## Reaching a set mean nearest-neighbour distance in Nb3Au2 (I4/mmm) by changing the strain along [001] under uniaxial stress

The question is at which strain along [001] under uniaxial stress the mean nearest-neighbour distance of Nb3Au2 (I4/mmm) reaches 2.8280 Å, within 0.0002 Å. We answer it with PET-OMAD-S calculations in UPET 0.3.1. Only -3, -1.5, 0, +1.5 and +3 % are possible settings for a run here.

We start at -3 % and get 2.8195 Å. We are too low at the moment. We know that stretching a crystal usually moves its atoms apart. That points to -1.5 %, which gives 2.8217 Å. A straight line through the last two runs reaches the target at about +2.8 %. The nearest available setting is +3 %, and it gives 2.8286 Å. The runs at -1.5 % and +3 % enclose the target. A run at +1.5 %, between them, gives 2.8281 Å. That is inside the tolerance. No further runs are needed. Between the runs, a setting of about +1.45 % would hit 2.8280 Å exactly.